Finding the biaxial strain in the (100) plane at which GaInTeSe (Cm) reaches a set in-plane stress

This search varies the biaxial strain in the (100) plane for GaInTeSe (Cm). The target in-plane stress is 0.962 GPa, within 0.100 GPa. Each run is a calculation with PBE+D3(BJ) in GPAW. The choice of setting is limited to -1.5, -0.75, +0.75 and +1.5 %.

The first run, at -0.75 %, gives -0.599 GPa.

The value is too low. We know that more stretching needs more tensile stress. So we move to +0.75 %. The result is 0.515 GPa.

Drawing a straight line through the last two results points to about +1.35 %. The next run is at +1.5 %, the nearest possible. It gives 1.026 GPa.

The result is close enough to the target. No further run is needed.

The table lists all runs in the order in which they were made.

```
strain (%)  in-plane stress (GPa)
-0.75                      -0.599
0.75                        0.515
1.5                         1.026
```